At which strain along [0001] under uniaxial stress does the volume per atom of Co3IrSi4 (R3) come to 11.702 Å³, within 0.009 Å³? I answered this with PBE calculations in the unnamed code. The available settings are -1, 0, +1 and +2 %. No runs are possible between or beyond these values.

I began with a run at +1 % and got 11.675 Å³. At this point the result was too low. It is known that stretching a crystal usually gives it more volume, and that told me which side to search on. The next setting was +2 %, with a result of 11.720 Å³. This search ended without a match. +1 % and +2 % are next to each other among the available settings, and their results enclose 11.702 Å³, yet both fall outside the tolerance. I record +2 % as the closest, with 11.720 Å³. Interpolating linearly between them puts the target at about +1.6 %.